For Si2GeN4 (Cc), we look for the biaxial strain in the (010) plane that brings the volume per atom to 10.273 Å³, within 0.010 Å³. The runs are done with PBE in VASP. Runs can only be done at -1, -0.5, 0, +0.5 and +1 %. Nothing in between is available.

The search begins at 0 %, with a result of 10.344 Å³.

The value so far is too high. Since stretching a crystal usually gives it more volume, the next run moves to -1 %, which gives 10.197 Å³.

The linear estimate from the last two runs puts the target near -0.48 %. We run at -0.5 %, the closest setting, and obtain 10.270 Å³.

The target of 10.273 Å³ is met within the tolerance, and the search finishes after three runs.

All runs from this section appear below in the order of calculation.

```
strain (%)  volume per atom (Å³)
0                         10.344
-1                        10.197
-0.5                      10.270
```